Target transverse speed of sound within crystals that contain oxygen

Calculations with MACE-MPA-0 in MACE, one candidate at a time, look for a transverse speed of sound of 3.040 km/s within 0.060 km/s among 10 crystals that contain oxygen. Below are the volumes per atom of all candidates, as calculated earlier.

```
candidate	volume per atom (Å³)
ZrHfSiSnO8 (Pmmm)	11.74
Sc3BiO6 (R-3)	13.12
La2LuInO6 (R3)	15.54
SiGePb2O8 (Pm)	11.66
Zr2CO (R-3m)	12.71
MgZn4O5 (P6_3mc)	12.36
HfCdCu2O4 (C2/m)	14.78
Na4RuO4 (I4/m)	13.94
HfCd4SnO8 (P2/m)	13.29
Hg2GePbO6 (R-3)	12.96
```

The search is guided by earlier results for crystals that contain oxygen: where the volume per atom is larger, the transverse speed of sound is mostly lower. The first candidate, Na4RuO4, gives 2.711 km/s. Since the target is undershot, the next candidate is Sc3BiO6, whose volume per atom is smaller at 13.12 Å³, and it returns 3.077 km/s. Close enough to 3.040 km/s, so this is the crystal sought.